# Screening films with (010) faces for a target ionisation energy

The question is which of 12 films with (010) faces has an ionisation energy of 4.64 eV, within 0.02 eV. I calculate the ionisation energy with PW91 in GPAW 26.7.0, one candidate at a time. Before these calculations, PBE serves to relax the crystal structures.

The band gap of each candidate is known from earlier calculations and appears in the table below.

\begin{tabular}{lrrr}
\hline
candidate & crystal structure & film & band gap (eV) \\
\hline
Sb4Te3S3(010) & C2/m & 8.2 Å & 1.25 \\
Al2Ga4Sb4AsP(010) & – & 9 Å, P at the surface & 0.66 \\
Al2GaSbAs2(010) & – & 12 Å, Sb at the surface & 0.60 \\
AlGa2Sb2As(010) & – & 9 Å, As at the surface & 0.77 \\
GaInAsP(010) & Cm & 8.3 Å & 1.23 \\
Sc2GeTe2Se2(010) & Imm2 & 8.7 Å & 0.68 \\
Al2GaAs3(010) & – & 12 Å, As at the surface & 1.09 \\
Si3Ge4SnPbC(010) & Cm & 3.9 Å & 0.59 \\
K2Au2GeSe4(010) & – & 10 Å, Se at the surface & 1.43 \\
K6Au6Ge3Te4Se8(010) & – & 10 Å, Te at the surface & 1.30 \\
Al5Ga5In5As9P6(010) & – & 10 Å, P at the surface & 0.83 \\
MgHf2O5(010) & Cmcm & 10.4 Å & 3.61 \\
\hline
\end{tabular}

Earlier results for films with (010) faces show that those with a larger band gap mostly have a higher ionisation energy, and I use that to guide the choice.

For K6Au6Ge3Te4Se8(010), the first candidate, the ionisation energy comes out at 4.98 eV. The value is too high. Next is AlGa2Sb2As(010), with a smaller band gap of 0.77 eV, and it gives 4.72 eV. Going by a straight line through the last two results, the target lies near a band gap of 0.61 eV. The closest remaining candidate is Al2GaSbAs2(010), at 0.60 eV, which gives 4.63 eV. This lies within the tolerance, so the search ends with this crystal after three runs.